Value of thickness of a film with (11-20) faces giving a required work function for ZrMoN2 (P-6m2)

The work function of ZrMoN2 (P-6m2) is to reach 3.720 eV, within 0.003 eV, by choice of the thickness of a film with (11-20) faces. Runs use PBE in Quantum ESPRESSO. Runs are possible only at the following settings: 4.5, 6, 7.5 and 9 Å.

The first run, at 9 Å, gives 3.729 eV.

Run one, at the limit of the range, gave too high a value, which leaves the settings on one side. Of these, 6 Å is next and yields 3.600 eV.

The target lies between the results at 6 Å and 9 Å, so 7.5 Å is next. It gives 3.721 eV.

This is within the tolerance. The search is complete after three runs.